### Finding the biaxial strain in the (11-20) plane that gives In5SbP4 (R3m) a target mean nearest-neighbour distance

The mean nearest-neighbour distance of In5SbP4 (R3m) should come to 2.5982 Å, within 0.0020 Å. Runs with GFN1-xTB in tblite 0.8.0 search for the biaxial strain in the (11-20) plane that gives it. We can run at -2, -1, 0, +1 and +2 % only.

Starting at −2 % gives 2.5842 Å. Stretching a crystal usually moves its atoms apart. With the current value too low, the next setting is −1 %, which yields 2.5925 Å. A straight line through the last two runs reaches the target at about −0.3 %. The nearest available setting, 0 %, gives 2.5991 Å. The run at 0 % gives 2.5991 Å, which meets the target of 2.5982 Å.